For ThB6 (Pm-3m), the biaxial strain in the (001) plane is to be found at which the maximum zone-centre phonon frequency without LO shift equals 1355.65 cm⁻¹ within 4.00 cm⁻¹. Runs are made with MACE-MPA-0 in MACE 0.3.16. Calculations are available only at the settings -1.6, -0.8, 0, +0.8 and +1.6 %.

The first run, at 0 %, gives 1335.07 cm⁻¹. The value is below the target, and the direction of change is not yet known, so +0.8 % is tried next. It gives 1315.08 cm⁻¹. A linear estimate from the last two results places the target near -0.82 %. The closest setting available is -0.8 %, which yields 1357.74 cm⁻¹. The target of 1355.65 cm⁻¹ is thus reached at -0.8 %, with 1357.74 cm⁻¹.